Goal: a change in volume per atom of 29.57 %, within 0.20 %, among 11 point defects in crystals that contain oxygen. Candidates are calculated singly with PET-OMat-S in UPET. Earlier calculations give the distance to the site's neighbours of each candidate:

| candidate | crystal structure | defect | mean distance to neighbours (Å) |
|---|---|---|---|
| LiAuO | I4/mmm | 8.33% Pb | 2.567 |
| NaLiTa2O6 | R3 | Zr-doped, cell of 40 atoms | 2.092 |
| Ta2O5 | Cmmm | 20% N | 2.092 |
| MgTi2CdO6 | R3 | Zr-doped, cell of 40 atoms | 2.109 |
| IrRuO4 | P-42_1m | Sb-doped, cell of 24 atoms | 2.031 |
| Sr2TiRuO6 | I4/m | 16.7% F | 2.184 |
| GeSnO4 | P-42_1m | 12.5% V | 1.976 |
| HfTiO4 | P2_1/m | 12.5% F | 2.038 |
| NaCoO2 | R-3m | 25% Cl | 2.589 |
| MgCoO2 | R-3m | 14.3% Bi | 2.321 |
| Ba2TiPbO6 | Fm-3m | 4.17% N | 2.107 |

Guide for the search: in earlier results for point defects in crystals that contain oxygen, a larger distance to the site's neighbours mostly came with a larger change in volume per atom. For the first candidate, MgCoO2 with 14.3% Bi, the result is 6.59 %. The result is too low. With a larger distance to the site's neighbours of 2.589 Å, NaCoO2 with 25% Cl is next and gives 29.58 %. This crystal is the one sought, and the search ends.